Finding a target formation energy among crystals of four elements

We look for a crystal with a formation energy of -1.83 eV/atom within 0.09 eV/atom among 12 crystals of four elements. Each candidate gets its own r2SCAN calculation in VASP 6.6.1.

For each candidate, the table gives the mean nearest-neighbour distance known from earlier calculations.

```
candidate     structure  mean nearest-neighbour distance (Å)
LiZnAuSn          F-43m                                2.829
SrCaZr2O6          Imm2                                2.156
Hf2Ti2NbN5         Imm2                                2.177
Sr3HfPb2O9         Cmmm                                2.215
Cd3Hg3Te5Se        P3m1                                2.800
MgCd2CuS4          P3m1                                2.426
HfTlIrRu          F-43m                                2.808
Mg4AsBrCl4         Amm2                                2.505
CdSiSbAs     I2_12_12_1                                2.516
CsYHgS3            Cmcm                                2.732
Pd2Bi2TeSe         P2_1                                2.725
La3AgSiS7          P6_3                                2.430
```

For crystals of four elements, earlier results link a larger mean nearest-neighbour distance mostly to a higher formation energy. We pick candidates with this in mind.

First we compute CdSiSbAs and find a formation energy of -0.07 eV/atom. That is too high, so we take a crystal with a smaller mean nearest-neighbour distance: SrCaZr2O6, with 2.156 Å. It gives -3.62 eV/atom. The result falls short of the target. Next comes Mg4AsBrCl4, whose mean nearest-neighbour distance is larger at 2.505 Å, and it yields -1.63 eV/atom. A straight line through the last two results places the target at a mean nearest-neighbour distance of about 2.470 Å. Among the remaining candidates, La3AgSiS7 comes nearest, with 2.430 Å, and gives -1.88 eV/atom. That matches the target -1.83 eV/atom within the tolerance, and the search stops at this crystal after four runs.